# Selecting from crystals of three elements by density

We search 13 crystals of three elements for one with a density of 5.5 g/cm³ (to within 0.3 g/cm³), calculating candidates one by one with r2SCAN+SOC in the unnamed plane-wave code. The table below gives the known mean atomic mass of every candidate.

| candidate | structure | mean atomic mass (u) |
|---|---|---|
| Ta6CN2 | P-31m | 125 |
| Ta3MoSi2 | Fmm2 | 116 |
| TiZnAg2 | Heusler | 82 |
| GaAlN2 | P3m1 | 31 |
| MgSiN2 | I-42d | 20 |
| PdIrGe2 | Pmc2_1 | 111 |
| Zr2GaC | P6_3/mmc | 66 |
| TiPtGe | half-Heusler | 105 |
| Sr2TiO4 | I4/mmm | 41 |
| TaNbP2 | P4/mmm | 84 |
| Tl2BC2 | I4/mmm | 89 |
| HfInN2 | P4/mmm | 80 |
| TaMoC2 | R3m | 75 |

We are guided by a trend from earlier results for crystals of three elements: a higher mean atomic mass mostly comes with a higher density.

1. The first result, for Ta6CN2, is 15.5 g/cm³.
2. To bring the value down, the search moves to a lower mean atomic mass and takes GaAlN2 (31 u), which gives 4.8 g/cm³.
3. The last two results point, on a straight line, to a mean atomic mass of about 37 u. The nearest remaining crystal is Sr2TiO4, with 41 u, giving 5.0 g/cm³.
4. A linear estimate from the last two points suggests a mean atomic mass near 66 u. Of those left, Zr2GaC, at 66 u, comes closest and yields 6.4 g/cm³.

The search closes here with no crystal found. Based on the results and the search rule, the wanted crystal should have a mean atomic mass between 41 u and 66 u. No remaining candidate lies there, and the nearest value came from Sr2TiO4, with 5.0 g/cm³.